To find a crystal among 13 films with (110) faces with an electron affinity of 3.680 eV, within 0.100 eV, the candidates were calculated one by one with TPSS, using VASP 6.6.1. Relaxation of the crystal structures had been carried out beforehand with r2SCAN. For each candidate, the band gap from earlier calculations is collected in the table below.

```
candidate     crystal structure    film  band gap (eV)
GaAgSe2(110)              I-42d   8.4 Å            1.6
InSb(110)           zinc blende  11.7 Å            0.7
ZnSe(110)           zinc blende  10.0 Å            2.0
Cd2TeSe(110)             Pmn2_1   8.0 Å            1.2
LiInO2(110)            I4_1/amd   6.1 Å            1.8
SnO2(110)                rutile   6.8 Å            1.4
InN(110)            zinc blende   5.4 Å            0.7
NaI(110)              rock salt  11.3 Å            3.5
AlP(110)            zinc blende  17.4 Å            1.3
ZnF2(110)                rutile  10.2 Å            3.3
H4BrN(110)                P-43m  14.0 Å            4.1
Na2PtH6(110)              Fm-3m   7.7 Å            4.1
ZnO(110)            zinc blende   6.4 Å            1.4
```

In selecting candidates, I relied on the trend found earlier for films with (110) faces: those with a larger band gap mostly showed a smaller electron affinity. First, Cd2TeSe(110) was calculated, with a result of 4.267 eV. The value exceeded the target, and LiInO2(110), whose band gap of 1.8 eV was larger, was calculated next. It gave 3.601 eV. The search therefore ended with this crystal, which came within the tolerance of the target.